# Search among crystals that contain silicon for a given volume per atom

A volume per atom of 22.61 Å³, with a tolerance of 0.50 Å³, is to be found among 11 crystals that contain silicon. Each candidate is calculated separately with SevenNet-0 in SevenNet. The following table lists the mean atomic mass of the candidates, which is known beforehand.

| candidate | structure | mean atomic mass (u) |
|---|---|---|
| ZnCo2Si | P4/mmm | 52.8 |
| Mg2SiGeO6 | R3 | 24.5 |
| NbSiO4 | Cmmm | 30.8 |
| Si3CO8 | P3m1 | 18.7 |
| NiIrSiGe | Pmm2 | 87.9 |
| Si2SnO6 | C2/c | 30.1 |
| CoNi2IrSi4 | Pm | 60.1 |
| SiGe3 | Cmcm | 61.5 |
| SiGe3 | R-3m | 61.5 |
| CoNiSiGe | Pmn2_1 | 54.6 |
| Si2GeSn3O12 | P2 | 37.6 |

The choice was guided by a trend seen in earlier results for crystals that contain silicon: a higher mean atomic mass mostly comes with a larger volume per atom.

The first candidate is Si3CO8, for which a volume per atom of 15.41 Å³ is obtained. To bring the result up, ZnCo2Si was tried, having a higher mean atomic mass of 52.8 u. It gives 11.37 Å³. Against expectation from mean atomic mass, the result for ZnCo2Si is further off. Thus mean atomic mass is not all that counts, and the search proceeds. To bring the result up, SiGe3 (Cmcm) was tried, having a higher mean atomic mass of 61.5 u. It gives 22.59 Å³. This crystal meets the tolerance and is the one that was looked for.